### Choosing among crystals of space group Cm to match a set shear modulus

Using Stillinger-Weber in LAMMPS 22 Jul 2025, we look through 10 crystals of space group Cm one by one for a shear modulus of 17.85 GPa, within 0.60 GPa. Earlier calculations provide the mean nearest-neighbour distance for every candidate, shown here.

<table>
<tr><th>candidate</th><th>mean nearest-neighbour distance (Å)</th></tr>
<tr><td>ZnCdHgTe3</td><td>2.6991</td></tr>
<tr><td>Cd4TeSeS2</td><td>2.5802</td></tr>
<tr><td>Zn4TeSeS2</td><td>2.4127</td></tr>
<tr><td>ZnHg2SeS2</td><td>2.4421</td></tr>
<tr><td>ZnCd5SeS5</td><td>2.4778</td></tr>
<tr><td>Hg4TeSeS2</td><td>2.5806</td></tr>
<tr><td>Zn5Te3Se2</td><td>2.5182</td></tr>
<tr><td>ZnCdHg4S6</td><td>2.4567</td></tr>
<tr><td>Cd3Hg2Te3S2</td><td>2.6315</td></tr>
<tr><td>Cd6Te2SeS3</td><td>2.5907</td></tr>
</table>

In earlier work on crystals of space group Cm, the shear modulus has generally been lower where the mean nearest-neighbour distance is larger, so we pick candidates with that in mind.

For Cd6Te2SeS3, the first candidate, the calculated shear modulus is 29.65 GPa. Too high, then, so we look for a larger mean nearest-neighbour distance and pick ZnCdHgTe3 (2.6991 Å). The result is 17.82 GPa. This is the crystal we were looking for, so the search ends here.